For Zr3HfO8 (P-4m2), the biaxial strain in the (001) plane is varied until the density comes to 7.08 g/cm³, within 0.02 g/cm³. The calculations use PET-OMat-S in UPET. Only the settings -1.5, -0.75, 0, +0.75 and +1.5 % are available for runs.

Run 1, at 0 %: 6.99 g/cm³.

The search moves to −0.75 %, because the value is too low and stretching a crystal usually lowers its density. At −0.75 % the result is 7.08 g/cm³.

That meets the target of 7.08 g/cm³. Search complete.